Selecting among crystals of space group P4/mmm by longitudinal speed of sound

Which of the 12 crystals of space group P4/mmm has a longitudinal speed of sound of 6.396 km/s? A result within 0.200 km/s is accepted, and the longitudinal speed of sound is obtained for each candidate separately from PET-OMAD-S calculations in UPET. The volume per atom of each candidate is known from earlier calculations and is listed in the table below.

| candidate | volume per atom (Å³) |
|---|---|
| BaSrTe2 | 39.2 |
| Te | 31.1 |
| InBi | 28.4 |
| Cs2AgSbI6 | 42.1 |
| ZnHgS2 | 18.2 |
| HfWSi2 | 15.6 |
| HfMoN2 | 10.6 |
| CaPb | 28.6 |
| Ca2TeS | 27.0 |
| NbAlRu2 | 14.4 |
| SnPbTe2 | 32.3 |
| MgZnAg6 | 16.4 |

For crystals of space group P4/mmm, earlier results indicate that the longitudinal speed of sound is mostly lower where the volume per atom is larger. This trend is used in choosing the next candidate.

The search is begun with Ca2TeS, for which 4.870 km/s is obtained.

A value below the target calls for a crystal with a smaller volume per atom. The choice falls on HfWSi2 (15.6 Å³), which yields 4.354 km/s.

Against expectation, HfWSi2 has taken the search further from the target. Thus the volume per atom alone does not decide the outcome, and further candidates must be tried. Since the result falls short of the target, the next candidate should have a smaller volume per atom. HfMoN2 is chosen (10.6 Å³), and 6.521 km/s is obtained.

This crystal is therefore the one sought, and the search is ended.